**Searching crystals of space group R3m for a chosen minimum optical phonon frequency**

The target is a minimum optical phonon frequency of 29.20 cm⁻¹, with a tolerance of 4.00 cm⁻¹. There are 12 crystals of space group R3m to choose from. We calculate them one at a time, with LDA in VASP.

Before we start, let us look at what is known. Earlier calculations provide the bulk modulus of each candidate. The table lists them.

<table>
<tr><th>candidate</th><th>bulk modulus (GPa)</th></tr>
<tr><td>AlBAsN</td><td>159.33</td></tr>
<tr><td>ScZnInO4</td><td>169.32</td></tr>
<tr><td>AlB3As2P2</td><td>129.31</td></tr>
<tr><td>Cd2Sn2Se3S</td><td>70.05</td></tr>
<tr><td>GaIn3SbP3</td><td>65.71</td></tr>
<tr><td>AlGa4As3P2</td><td>80.76</td></tr>
<tr><td>CdPbTeSe</td><td>60.76</td></tr>
<tr><td>CdHgSeS</td><td>61.96</td></tr>
<tr><td>GeSe</td><td>55.23</td></tr>
<tr><td>YSc2AlN4</td><td>220.28</td></tr>
<tr><td>ZrHfNi2Sn2</td><td>147.35</td></tr>
<tr><td>Zn3Cd2Se2S3</td><td>71.67</td></tr>
</table>

Here is a useful pattern from earlier results. Among crystals of space group R3m, the minimum optical phonon frequency is mostly higher when the bulk modulus is higher. This guides the search.

Let us begin with ScZnInO4. Its minimum optical phonon frequency is 81.12 cm⁻¹.

The result is above what we want. We turn to Zn3Cd2Se2S3, which has a lower bulk modulus of 71.67 GPa. Its calculation gives 31.05 cm⁻¹.

This crystal fits. The search is over.